The task is to find, among 14 crystals that contain copper, one whose density equals 4.75 g/cm³ to within 0.20 g/cm³. Candidates are calculated one after another with PET-MAD-S 1.6, using UPET. The candidates are listed below together with their mean atomic mass, which is known beforehand.

```
candidate	structure	mean atomic mass (u)
CuSiP2	I-42d	38.39
Al4CuW	Cmme	59.22
YInCu2	Heusler	82.70
Al2CuAg	P-3m1	56.34
GaCuTeSe	P3m1	84.96
Al5CuW2	P4/mmm	70.77
NaCuICl	P4/mmm	62.22
CdCu2SnSe2S2	Fmm2	72.53
BaCaCu2Si2	Pmm2	60.11
LiCu3	I4/mmm	49.39
Cu2AgSn	R3m	88.42
CaCuSb	P6_3/mmc	75.13
In2CuAsSe2	I-4m2	87.67
Li2CuSb	F-43m	49.80
```

Among crystals that contain copper, previous calculations indicate that a higher mean atomic mass usually goes with a higher density. This trend informs which candidate to examine next. The first calculation, for Al5CuW2, yields 8.10 g/cm³. The last result lies above the target, which points to a crystal with a lower mean atomic mass. CuSiP2, at 38.39 u, produces 3.61 g/cm³. A linear estimate from the last two results gives a mean atomic mass of about 46.61 u. LiCu3 is nearest among those left. Its mean atomic mass is 49.39 u, and it gives 7.10 g/cm³. No crystal emerged from this search. According to the results and the rule that steered it, the crystal in question ought to have a mean atomic mass of between 38.39 u and 49.39 u, but none of the candidates still untried lies there. The nearest value, 3.61 g/cm³, belonged to CuSiP2.